The aim was to find the pressure at which the density of CdSnSbP (R3m) reached 5.881 g/cm³, within 0.030 g/cm³. This was determined by calculations with PBEsol in VASP. Only the settings 0, 2, 4 and 6 GPa were accessible to the calculations.

The initial setting was 0 GPa, for which 5.327 g/cm³ was obtained. The current value was too low, and because pressure raises the density, the search turned to the side this implied. At 2 GPa the result was 5.530 g/cm³. A linear estimate put the target at approximately 5.5 GPa. The closest setting that could be used was 6 GPa, where the result was 5.875 g/cm³. As this was within the tolerance, the search stopped at that point.

Every run mentioned above appears in the following table, arranged in the order of execution.

| pressure (GPa) | density (g/cm³) |
|---|---|
| 0 | 5.327 |
| 2 | 5.530 |
| 6 | 5.875 |